## Worked example: finding the pressure at which BiSbO4 (Cmmm) reaches a chosen lattice parameter b

Here is a search problem. For BiSbO4 (Cmmm), at which pressure does the lattice parameter b come to 7.248 Å within 0.010 Å? The runs use PBE in Quantum ESPRESSO. Keep in mind that results can be obtained for 0, 4, 8 and 12 GPa only, so those are the settings we can check.

Run one is at 0 GPa and yields 7.438 Å. The current value is too high, and pressure usually shortens the lattice parameters. Both together point to 4 GPa as the next setting. Running it gives 7.337 Å. From the last two results, a straight line suggests about 7.5 GPa. So we try 8 GPa, the nearest available setting. The result is 7.254 Å. That is within the tolerance of the target, so no further runs are needed.